The minimum direct gap of crystals that contain lanthanum: a screening for a target value

Out of 16 crystals that contain lanthanum, one is sought whose minimum direct gap equals 3.21 eV within 0.10 eV. The minimum direct gap is computed candidate by candidate with PBEsol in Quantum ESPRESSO 7.5. Previous calculations have determined the volume per atom of all candidates. The table gives these results.

<table>
<tr><th>candidate</th><th>volume per atom (Å³)</th></tr>
<tr><td>KLaHf2O6 (Fm-3m)</td><td>13.74</td></tr>
<tr><td>La2ScAlO6 (Fm-3m)</td><td>11.79</td></tr>
<tr><td>LaScAl2O6 (R3)</td><td>10.38</td></tr>
<tr><td>LaSF (P4/nmm)</td><td>18.45</td></tr>
<tr><td>LiLaW2O8 (I-4)</td><td>13.15</td></tr>
<tr><td>LaScO3 (P-6m2)</td><td>18.29</td></tr>
<tr><td>LaYSc2O6 (P3m1)</td><td>12.73</td></tr>
<tr><td>LaScAl2O6 (R32)</td><td>10.22</td></tr>
<tr><td>LaYIn2O6 (P3m1)</td><td>13.34</td></tr>
<tr><td>La2ZrZnO6 (Fm-3m)</td><td>13.03</td></tr>
<tr><td>LaY3O6 (Cm)</td><td>13.96</td></tr>
<tr><td>LaAlO3 (R-3c)</td><td>10.83</td></tr>
<tr><td>La2ScGaO6 (P4/mmm)</td><td>12.31</td></tr>
<tr><td>La2O3 (P6/mmm)</td><td>22.29</td></tr>
<tr><td>LaYSe3 (P3m1)</td><td>27.28</td></tr>
<tr><td>LaCO (C2/m)</td><td>16.79</td></tr>
</table>

Earlier results for crystals that contain lanthanum show that the volume per atom and the minimum direct gap mostly move in opposite directions. This trend guides the choice of candidates.

The calculation begins with LaYSe3 and yields 1.61 eV.

Since the result is too low, a candidate with a smaller volume per atom is chosen. LaSF has a volume per atom of 18.45 Å³ and gives 1.29 eV.

The rule of thumb fails for LaSF, whose result lies further from the target. Other factors besides the volume per atom must play a role. The search proceeds. Since the result is too low, a candidate with a smaller volume per atom is chosen. LaScAl2O6 (R32) has a volume per atom of 10.22 Å³ and gives 3.86 eV.

The last two results define a straight line that meets the target at a volume per atom near 12.30 Å³. The candidate La2ScGaO6, with 12.31 Å³, comes closest. The calculation gives 2.84 eV.

A linear estimate based on the two most recent results suggests a volume per atom of about 11.55 Å³. The nearest remaining crystal is La2ScAlO6, whose volume per atom is 11.79 Å³. It gives 3.16 eV.

This crystal meets the target of 3.21 eV within the tolerance. Five runs were needed in total.